At which pressure does the density of KNbCu2Se4 (Ama2) reach 4.668 g/cm³, within 0.030 g/cm³? Calculations with PBE in Quantum ESPRESSO 7.5 answer this. Runs are possible only at 0, 1, 2 and 4 GPa.

The search begins with a run at 0 GPa, which gives 4.447 g/cm³.

The value so far is too low. We know that pressure raises the density. This points to 2 GPa as the next setting. It gives 4.820 g/cm³.

A straight line through the last two runs reaches the target at about 1.2 GPa. The nearest available setting is 1 GPa. It gives 4.658 g/cm³.

This is close enough to the target of 4.668 g/cm³. The search is complete.